Using CP2K 2026.2 with PBE, we go through 10 crystals that contain gallium, one at a time, to find a band gap of 1.472 eV within 0.100 eV. We took structures that had already been relaxed with PBEsol.

For every candidate, the mean atomic mass is already known and listed here.

| candidate | structure | mean atomic mass (u) |
|---|---|---|
| Zr2Ga | I4/mcm | 84.1 |
| Rb2GaAuF6 | Fm-3m | 55.2 |
| Ga3Fe | P4_2/mnm | 66.3 |
| Mn3Ga | Fm-3m | 58.6 |
| NbMnGaCo | F-43m | 69.1 |
| LaGaO3 | R-3c | 51.3 |
| ScGa2Mo | Pmm2 | 70.1 |
| BaGa2O4 | Cc | 48.7 |
| LuGa2InO6 | R3 | 52.5 |
| Y2Al5GaN8 | P4/mmm | 30.9 |

Among crystals that contain gallium, a higher mean atomic mass has mostly gone with a smaller band gap in earlier results, which helps us decide what to try.

We start with NbMnGaCo, whose band gap comes out as 0.000 eV. We need to go up, so we try a lower mean atomic mass: LuGa2InO6 at 52.5 u, which gives 2.307 eV. The last two results, joined by a straight line, call for a mean atomic mass of about 58.5 u. We take Mn3Ga, the nearest remaining match at 58.6 u, and get 0.000 eV. A linear estimate from the last two results points to a mean atomic mass near 54.7 u. Among those left, Rb2GaAuF6 is closest with 55.2 u, and its result is 0.590 eV. After four runs, the search ends without a match. Judging by the results so far and the rule that guided the search, the crystal we want should have a mean atomic mass between 52.5 u and 55.2 u, but none of the untried candidates falls in that range. The closest result came from LuGa2InO6, at 2.307 eV.